**A target density of states at the Fermi level among crystals that contain vanadium**

The goal is to find, among 9 crystals that contain vanadium, one with a density of states at the Fermi level of 0.517 states/eV per atom to within 0.010 states/eV per atom. We compute the density of states at the Fermi level candidate by candidate, using PBE in VASP 6.6.1. These calculations start from structures relaxed earlier with another method, namely PBEsol.

The table gives the mean atomic mass for all the candidates, known beforehand.

\begin{tabular}{lr}
\hline
candidate & mean atomic mass (u) \\
\hline
Ca2HfVO6 (P4/mmm) & 40.6 \\
Rb2VAsP (Immm) & 65.6 \\
TiV3O6 (R3) & 29.7 \\
VPb2BiO6 (P4/mmm) & 77.0 \\
VPb2SbO6 (P4/mmm) & 68.3 \\
V2CO (R-3m) & 32.5 \\
VPb2AsO6 (P4/mmm) & 63.6 \\
Ba2VBiO6 (Pm) & 63.1 \\
Ba2VSbO6 (Pm) & 54.3 \\
\hline
\end{tabular}

Here is what guides the choice: among crystals that contain vanadium, a higher mean atomic mass mostly goes with a lower density of states at the Fermi level, going by earlier results.

1. First up is Ca2HfVO6, at 0.314 states/eV per atom.
2. Below the target. Next is TiV3O6, whose mean atomic mass is lower at 29.7 u, giving 0.619 states/eV per atom.
3. A linear estimate from the last two results suggests a mean atomic mass of roughly 33.3 u. The nearest remaining candidate is V2CO, with 32.5 u, and it gives 0.523 states/eV per atom.

So the search is over, since this crystal is the one being looked for.